Calculations with LDA in CP2K are used to find the pressure at which the change in volume per atom of GeBi2Te2S2 (I-4m2) equals -7.6 % to within 0.5 %. No settings other than 2, 4, 6 and 8 GPa can be run.

Starting at 2 GPa, the result is -3.5 %.

Setting 6 GPa was chosen next. The first run, at the end of the available range, had given a value above the target, which leaves only settings on one side. The run with 6 GPa gives -8.9 %.

The results at 2 GPa and 6 GPa bracket the target. A run at 4 GPa, between them, yields -6.4 %.

Outcome: no setting found. The results for the neighbouring settings 4 GPa and 6 GPa enclose the target, -7.6 %, but each lies outside the tolerance. Of the two, 4 GPa comes closest with -6.4 %, and interpolating linearly gives the target at roughly 5.0 GPa.